I searched for the biaxial strain in the (001) plane at which the density of K2PtBr4 (P4/mmm) is 3.862 g/cm³, give or take 0.009 g/cm³, using PET-OMat-S in UPET. The setup allows runs at 0, +0.8, +1.6 and +2.4 %, but not at any other setting.

The run at 0 % came first, with 3.881 g/cm³.
With the current value too high, and given that stretching a crystal usually lowers its density, the sensible next step was +0.8 %. It produced 3.835 g/cm³.
Neither of the adjacent settings 0 % and +0.8 % gets within the tolerance, although 3.862 g/cm³ lies between what they give. The best of them is 0 %, with 3.881 g/cm³. By linear interpolation the target would be reached at about +0.33 %, which is not one of the available settings.